We want to find the biaxial strain in the (001) plane at which GeSnO3 (C2/m) has a band gap of 0.796 eV, give or take 0.010 eV. To find it, we run r2SCAN+rVV10 in VASP. The set of possible runs is limited to -1.5, -0.75, 0, +0.75 and +1.5 %.

The first run, at 0 %, gives 0.769 eV. The result is too low. To find out which direction helps, we make a second run at +1.5 %, which comes out at 0.884 eV. We've bracketed the target between 0 % and +1.5 %. So we go to +0.75 %, between the two, and get 0.821 eV. Here we run out of settings. The target, 0.796 eV, falls between the results for 0 % and +0.75 %, which sit next to each other in the list, yet both miss the tolerance. The nearest is +0.75 % with 0.821 eV, and a linear estimate between them puts the target at roughly +0.39 %.